We search 10 crystals of space group C2/m for a minimum direct gap of 1.5 eV within 0.1 eV, calculating each candidate separately with PBE+D3 in CP2K 2026.2. Before these calculations, we relax all crystal structures with PBEsol. We already know the mean atomic mass of every candidate, as the following table shows.

<table>
<tr><th>candidate</th><th>mean atomic mass (u)</th></tr>
<tr><td>SrCa3O4</td><td>34</td></tr>
<tr><td>MgZnO2</td><td>30</td></tr>
<tr><td>SiGe3O8</td><td>31</td></tr>
<tr><td>Sr2ZnTeO6</td><td>46</td></tr>
<tr><td>KCu3S2</td><td>49</td></tr>
<tr><td>Mg2ZnO3</td><td>27</td></tr>
<tr><td>Bi4PIO4</td><td>106</td></tr>
<tr><td>AlIn4N5</td><td>56</td></tr>
<tr><td>Mg5Zn2O7</td><td>26</td></tr>
<tr><td>Ga2O3</td><td>37</td></tr>
</table>

This trend holds for crystals of space group C2/m in earlier results: as the mean atomic mass gets higher, the minimum direct gap mostly gets smaller. It guides which candidate comes next.

First, we calculate SrCa3O4 and obtain 3.8 eV.

To bring the value down, the next candidate is Bi4PIO4, with a higher mean atomic mass of 106 u. It gives 0.2 eV.

That is too low, so the next candidate has a lower mean atomic mass: AlIn4N5, at 56 u. It gives 0.8 eV.

The result falls short of the target. We pick Sr2ZnTeO6, with a lower mean atomic mass of 46 u, and obtain 1.5 eV.

This is the crystal the search looks for, so the search stops.